The minimum direct gap across crystals of three elements: a search for a set value

This search looks for a crystal with a minimum direct gap of 1.409 eV, within 0.100 eV, among 13 crystals of three elements. Each candidate is calculated separately with GLLB-SC as implemented in GPAW. Before these calculations, all structures were relaxed with PBEsol. Known values of the mean atomic mass are available for all candidates and are given in the following table.

| candidate | mean atomic mass (u) |
|---|---|
| Ge5SnN8 (I-4) | 42.42 |
| LiBO2 (I-42d) | 12.44 |
| Zn5SeS4 (Cm) | 53.41 |
| HfGe5N8 (I-4) | 46.69 |
| Ga2SeS2 (Cc) | 56.51 |
| AlIn3Sb4 (P-4m2) | 107.31 |
| Zn4TeSe3 (P3m1) | 78.25 |
| SiGe3O8 (Immm) | 31.16 |
| AlInAs2 (R3m) | 72.91 |
| TaNbO5 (I4mm) | 50.55 |
| Ga3AlAs4 (P-4m2) | 66.98 |
| ZnSnO3 (R-3) | 46.42 |
| TaCu3Se4 (P-43m) | 85.93 |

Among crystals of three elements, a higher mean atomic mass has in earlier results mostly gone with a smaller minimum direct gap, and the choice is made accordingly.

For the first candidate, AlIn3Sb4, the minimum direct gap comes out as 0.516 eV.

As the result lies below the target, Zn4TeSe3 is chosen next for its lower mean atomic mass of 78.25 u. It yields 1.153 eV.

A straight line through the last two results places the target at a mean atomic mass of about 66.57 u. Of the remaining candidates, Ga3AlAs4 comes closest, at 66.98 u, and gives 1.468 eV.

This meets the target within the tolerance, and the crystal sought is thus identified.